A target c-axis product of resistivity and mean free path among crystals that contain palladium

Task: pick out, from 11 crystals that contain palladium, one with a c-axis product of resistivity and mean free path of 5.2 ×10⁻¹⁶ Ω m² (within 0.5 ×10⁻¹⁶ Ω m²). The c-axis product of resistivity and mean free path comes from PBE runs in VASP, one crystal per run.

Earlier calculations give the Fermi velocity of each candidate. They are listed below.

```
candidate         mean Fermi velocity (×10⁵ m/s)
Ni2PdPt (P4/mmm)                             2.6
CoNi2Pd (I4/mmm)                             2.5
TaPd (P4/nmm)                                4.5
Co2PdPt (I4/mmm)                             3.0
Ni2PdPt (I4/mmm)                             2.5
TiPd2 (I4/mmm)                               3.2
VPd3 (I4/mmm)                                2.9
CoNi2Pd (R3m)                                2.7
Ni3Pd (P-6m2)                                1.9
CoNiPdPt (P4mm)                              3.2
Fe2PdPt (P4mm)                               3.6
```

Among crystals that contain palladium, a higher Fermi velocity mostly goes with a larger c-axis product of resistivity and mean free path. We use this to choose the next candidate. Our first choice is Co2PdPt. The calculation gives 7.2 ×10⁻¹⁶ Ω m². This is above the target. Next comes CoNi2Pd (R3m), whose Fermi velocity is lower: 2.7 ×10⁵ m/s. It gives 8.6 ×10⁻¹⁶ Ω m². This goes the wrong way. CoNi2Pd (R3m) breaks the rule of thumb, which shows that the Fermi velocity alone does not decide. The search continues. A lower Fermi velocity should bring the value down. So we try CoNi2Pd (I4/mmm), at 2.5 ×10⁵ m/s. The result is 7.4 ×10⁻¹⁶ Ω m². Drawing a straight line through the last two results suggests a Fermi velocity of about 2.1 ×10⁵ m/s. Next is Ni3Pd, which comes nearest with 1.9 ×10⁵ m/s. It returns 5.4 ×10⁻¹⁶ Ω m². So this crystal is the one sought. We stop here.